Which of 17 crystals that contain zinc has a minimum direct gap of 1.8 eV within 0.2 eV? Candidates are calculated one at a time with PBEsol in Quantum ESPRESSO. Volume per atom for each candidate, from earlier calculations:

| candidate | structure | volume per atom (Å³) |
|---|---|---|
| ZnSO4 | I-4 | 15.00 |
| ZnF2 | P6_222 | 22.35 |
| MgZnCdS3 | P3m1 | 22.12 |
| CdZnS2 | Pm | 21.87 |
| Mg3Zn3Te5S | P3m1 | 28.67 |
| ZnCd4Te3Se2 | R3m | 30.54 |
| MgZnAl3GaO8 | R3m | 9.73 |
| Zn2AsI | R3m | 26.55 |
| K4ZnAs2 | R-3m | 35.17 |
| ZnBeTeSe | P3m1 | 22.14 |
| Mg3ZnGe2O8 | R-3m | 10.17 |
| RbZnF3 | cubic perovskite | 13.83 |
| CaZn3O4 | R-3m | 10.54 |
| ZnBe3Se2S2 | R3m | 16.80 |
| Zn3HgSe4 | Pm | 23.82 |
| Cs2ZnCdO3 | Pc | 18.41 |
| CaZn2O3 | P3m1 | 13.43 |

Guide for crystals that contain zinc: a larger volume per atom mostly means a smaller minimum direct gap, according to earlier results.

1. First run: Mg3ZnGe2O8, giving 2.4 eV.
2. To bring the value down, a crystal with a larger volume per atom is taken: CaZn2O3, at 13.43 Å³. Its result is 1.2 eV.
3. Joining the last two results by a straight line gives a volume per atom of roughly 11.80 Å³ for the target. The closest candidate left is CaZn3O4, with 10.54 Å³. It gives 1.7 eV.

This crystal meets the target of 1.8 eV within tolerance. The search ends after three runs.